This page records a search for the biaxial strain in the (110) plane at which the volume per atom of Ba2HfTiO6 (P4/mmm) comes to 13.422 Å³, with a tolerance of 0.030 Å³. All runs use PET-OMAD-S in UPET 0.3.1. We can run calculations at -3.6, -2.4, -1.2 and 0 % and at no other settings.

Starting at -2.4 %, the result is 12.985 Å³. The current value is too low. It is known that stretching a crystal usually gives it more volume, so -1.2 % is the sensible next step. The run at -1.2 % gives 13.201 Å³.

On a straight line through the two most recent points, the target would be met at about 0.0 %. The closest available setting, 0 %, gives 13.423 Å³. The target is reached at 0 %, with a value of 13.423 Å³. The search took three runs.